Calculations with PET-OMat-S in UPET 0.3.1 seek the pressure at which the volume per atom of BaSnO3 (R-3) equals 15.999 Å³, within 0.100 Å³. Calculations are available only at 0, 5, 10 and 20 GPa.

The first run is made at 0 GPa. The result is 16.830 Å³. The last result was too high. In general, pressure lowers the volume per atom. This led to 10 GPa as the next setting, with a result of 15.209 Å³. The last two runs define a straight line. It meets the target at about 5.1 GPa. The next run is at 5 GPa, the nearest setting. The result is 15.962 Å³. This is close enough to the target. The search took three runs in all.